# Searching among crystals of space group Pnma for a given volume per atom

Among 11 crystals of space group Pnma, one is sought whose volume per atom equals 9.76 Å³ to within 0.80 Å³. Candidates are calculated one by one with PET-OMAD-S+D3(BJ) in UPET.

For all candidates, the mean atomic mass is known in advance. The values are as follows.

| candidate | mean atomic mass (u) |
|---|---|
| GaHO2 | 26 |
| CsPbBr3 | 116 |
| ScHO2 | 19 |
| BiF3 | 66 |
| WTeSe | 130 |
| YHO2 | 30 |
| N2O | 15 |
| CsPbCl3 | 89 |
| CuSbSe2 | 86 |
| BiClO | 87 |
| CuSbS2 | 62 |

Earlier results for crystals of space group Pnma show that those with a higher mean atomic mass mostly have a larger volume per atom. This guides the choice. Starting with CuSbS2, the result is 19.11 Å³. Since the value is too high, the search moves to a lower mean atomic mass. ScHO2, with 19 u, gives 9.42 Å³. This crystal fulfils the condition. The search ends after two runs.